The target is a lattice parameter a of 4.089 Å for Pt (fcc), within 0.008 Å, and the variable to adjust is the share of Pt replaced by Au. Each run was a calculation with PBEsol in VASP 6.6.1. For this part of the report, the only settings that could be modelled were 0, 25, 50, 75 and 100 %.

The first run, at 50 %, gives 3.996 Å. The value is below the target, but with only one result the direction is unclear, so I tried 100 % next, which gives 4.083 Å. As this falls within the tolerance, no further runs were needed.